Which of the crystals of space group P-4m2 that contain phosphorus has the density we want?

Which of 11 crystals of space group P-4m2 that contain phosphorus has a density of 4.48 g/cm³, within 0.08 g/cm³? I calculate the density with revTPSS in VASP, one candidate at a time. The following table gives the known mean atomic mass of every candidate.

<table>
<tr><th>candidate</th><th>mean atomic mass (u)</th></tr>
<tr><td>Ga2AsP</td><td>61.3</td></tr>
<tr><td>Al2AsP</td><td>40.0</td></tr>
<tr><td>GaInP2</td><td>61.6</td></tr>
<tr><td>InBP2</td><td>46.9</td></tr>
<tr><td>In2SbP</td><td>95.6</td></tr>
<tr><td>In2PN</td><td>68.7</td></tr>
<tr><td>Ga2SbP</td><td>73.0</td></tr>
<tr><td>AlInP2</td><td>50.9</td></tr>
<tr><td>In2AsP</td><td>83.9</td></tr>
<tr><td>InAuP2</td><td>93.4</td></tr>
<tr><td>Al2SbP</td><td>51.7</td></tr>
</table>

Earlier results for crystals of space group P-4m2 that contain phosphorus show that those with a higher mean atomic mass mostly have a higher density. I use this to choose the next candidate.

For Ga2SbP, the first candidate, I get a density of 5.00 g/cm³.

Since the value is too high, I move to GaInP2, whose mean atomic mass is lower at 61.6 u. The result is 4.46 g/cm³.

GaInP2 meets the target with 4.46 g/cm³, after two runs.